Target density of states near the Fermi level: a search among crystals that contain magnesium

This memo tracks a search through 10 crystals that contain magnesium for a density of states near the Fermi level of 0.525 states/eV per atom, within 0.030 states/eV per atom. Each candidate is run separately with rSCAN in GPAW 26.7.0.

The volume per atom for each candidate is already known from earlier calculations:

```
candidate	structure	volume per atom (Å³)
LaMg3	Fm-3m	26.403
LaMg	CsCl type	31.564
CaMg3	Fm-3m	26.073
Mg2Cu2AsP	P-6m2	16.266
MgAg	CsCl type	18.088
YMg	CsCl type	27.687
SrMg3	Fm-3m	28.480
Mg2Pt	antifluorite	20.214
Mg2AgGe	F-43m	19.071
Mg2CuGe	F-43m	17.054
```

Within crystals that contain magnesium, the density of states near the Fermi level is mostly higher when the volume per atom is larger, based on earlier results. We lean on that here. We start with Mg2Pt. Its density of states near the Fermi level is 0.277 states/eV per atom. Too low. Next is CaMg3, whose volume per atom is larger at 26.073 Å³, and it gives 0.536 states/eV per atom. This crystal fits the requirement, which wraps up the search after two runs.